The share of Ge replaced by Si at which the volume per atom of Ge (diamond) reaches 22.5 Å³ within 0.1 Å³ is sought. It is determined by SCAN calculations with VASP 6.6.1. The settings available for runs are limited to 0, 12.5, 62.5, 75 and 100 %.

The calculation at 100 % yields 20.0 Å³. The opening run at the outermost setting gave too low a value. The search was accordingly continued on the only side left, with 75 %, for which 20.6 Å³ was obtained. The last step went the right way but not far enough, so 62.5 % is tried next. It gives 21.0 Å³. A straight line through the last two runs reaches the target at about 16 %. The nearest available setting is 12.5 %, which gives 22.5 Å³. With this, 22.5 Å³ is matched within the tolerance after four runs, and the search is closed.